**A target elastic constant C44 among crystals of space group P6/mmm**

Target: an elastic constant C44 of 57.10 GPa, within 3.00 GPa, among 13 crystals of space group P6/mmm. Candidates were calculated one by one with PET-OMat-S in UPET. The table gives the mean nearest-neighbour distance of each candidate, taken from earlier calculations.

```json
[
  {"candidate": "CeCo3Ag2", "mean nearest-neighbour distance (Å)": 2.6673},
  {"candidate": "NaRu3Si2", "mean nearest-neighbour distance (Å)": 2.5622},
  {"candidate": "SrNi5", "mean nearest-neighbour distance (Å)": 2.5177},
  {"candidate": "WO3", "mean nearest-neighbour distance (Å)": 1.9308},
  {"candidate": "CaZn2Pd3", "mean nearest-neighbour distance (Å)": 2.6901},
  {"candidate": "LaPd2Ge3", "mean nearest-neighbour distance (Å)": 2.7844},
  {"candidate": "Hf4Zn3", "mean nearest-neighbour distance (Å)": 2.7514},
  {"candidate": "TbYZn4", "mean nearest-neighbour distance (Å)": 2.7581},
  {"candidate": "ZnCo", "mean nearest-neighbour distance (Å)": 2.4732},
  {"candidate": "Ni6MoSi6", "mean nearest-neighbour distance (Å)": 2.3828},
  {"candidate": "LuCo3P2", "mean nearest-neighbour distance (Å)": 2.3732},
  {"candidate": "HfMn6Ge2Sn4", "mean nearest-neighbour distance (Å)": 2.6213},
  {"candidate": "CaZrCo10", "mean nearest-neighbour distance (Å)": 2.4765}
]
```

Going by earlier results for crystals of space group P6/mmm, candidates with a larger mean nearest-neighbour distance should mostly have a lower elastic constant C44, so the choice is made on that basis. First up is Ni6MoSi6: its elastic constant C44 comes out at 108.81 GPa. Above the target, hence a larger mean nearest-neighbour distance: LaPd2Ge3, with 2.7844 Å, gives 14.26 GPa. Linearly, the target should lie at a mean nearest-neighbour distance of about 2.6024 Å. The nearest remaining crystal is HfMn6Ge2Sn4 (2.6213 Å), which gives 57.94 GPa. So this is the one, and the search is complete after three runs.